**Choice of the strain along [100] under uniaxial stress for a wanted density in Al2GaN3 (Cm)**

For Al2GaN3 (Cm), a density of 4.23 g/cm³ is wanted, within 0.01 g/cm³. The strain along [100] under uniaxial stress that gives it is found from PBE calculations in VASP. No settings other than -3.6, -2.4, -1.2 and 0 % can be used for the runs.

First, 0 % is tried. It gives 4.17 g/cm³.

-2.4 % is chosen next. The reason is that the current value is too low and stretching a crystal usually lowers its density. The run at -2.4 % gives 4.22 g/cm³.

With this, the tolerance is met after two runs. No further runs are made.